Here, 12 crystals that contain gold are candidates for a mean nearest-neighbour distance of 2.936 Å, with a tolerance of 0.020 Å. Their mean nearest-neighbour distances are calculated singly with PBE, run in VASP, until one fits. The candidates are listed below together with their mean atomic mass, which is known beforehand.

| candidate | mean atomic mass (u) |
|---|---|
| Au3PtSn2Bi2 (P3m1) | 180.2 |
| AuHg2PtGe2 (R-3m) | 156.4 |
| AuMo2 (P-3m1) | 129.6 |
| Ni2AuSn (Amm2) | 108.3 |
| Au5Hg (P3m1) | 197.6 |
| TiAu4 (I4/m) | 167.1 |
| InAu2 (P6_3/mmc) | 169.6 |
| Na6AgAuO4 (Cmmm) | 42.2 |
| AuIr (CsCl type) | 194.6 |
| Au3Bi2PS6 (P-3m1) | 102.7 |
| LiAu2SbI6 (P4/m) | 128.4 |
| Au2PbSbP (Amm2) | 150.8 |

Among crystals that contain gold, previous calculations indicate that a higher mean atomic mass usually goes with a larger mean nearest-neighbour distance. This trend informs which candidate to examine next.

The search starts with Au2PbSbP, which gives 2.524 Å. The last result lies below the target, which points to a crystal with a higher mean atomic mass. Au5Hg, at 197.6 u, produces 2.923 Å. This is the crystal the search was meant to find, and it took two runs to reach it.